### Density of states near the Fermi level as a selection criterion for crystals of space group Fm-3m that contain tin

Calculations with HSE06 in the unnamed plane-wave code are carried out on 8 crystals of space group Fm-3m that contain tin, one at a time, to find one with a density of states near the Fermi level of 0.217 states/eV per atom, within 0.010 states/eV per atom. Prior to these calculations, all structures were relaxed with r2SCAN.

For all candidates, the mean atomic mass is available in advance. The values are as follows.

<table>
<tr><th>candidate</th><th>mean atomic mass (u)</th></tr>
<tr><td>Nb6AlSnC2</td><td>73</td></tr>
<tr><td>InPd6Sn</td><td>109</td></tr>
<tr><td>InAg6Sn</td><td>110</td></tr>
<tr><td>Ti6AlSnC2</td><td>46</td></tr>
<tr><td>Zr6AlSnC2</td><td>72</td></tr>
<tr><td>AlFe6SnC2</td><td>50</td></tr>
<tr><td>InCu6Sn</td><td>77</td></tr>
<tr><td>InAu6Sn</td><td>177</td></tr>
</table>

Earlier results for crystals of space group Fm-3m that contain tin show that those with a higher mean atomic mass mostly have a lower density of states near the Fermi level. This relation is used to guide the choice of candidates.

The search begins with InPd6Sn. Its density of states near the Fermi level is calculated to be 0.365 states/eV per atom.

The target has been exceeded, which calls for a higher mean atomic mass. The next candidate is InAg6Sn, with 110 u, and the result is 0.216 states/eV per atom.

This crystal meets the criterion, and no further candidates need to be examined.